This section determines the biaxial strain in the (001) plane that gives InP (zinc blende) a mean nearest-neighbour distance of 2.5447 Å, within 0.0020 Å, from PBE calculations in VASP 6.6.1. The available settings are limited to -4.5, -3, -1.5 and 0 %.

Our starting point is 0 %, with a result of 2.5802 Å. So far the result is too high. From physics, stretching a crystal usually moves its atoms apart. This points to -3 %, and the run gives 2.5563 Å. A straight line through the last two runs reaches the target at about -4.5 %. The nearest available setting is -4.5 %, which gives 2.5449 Å. This lies within the tolerance of the target, and the search ends here.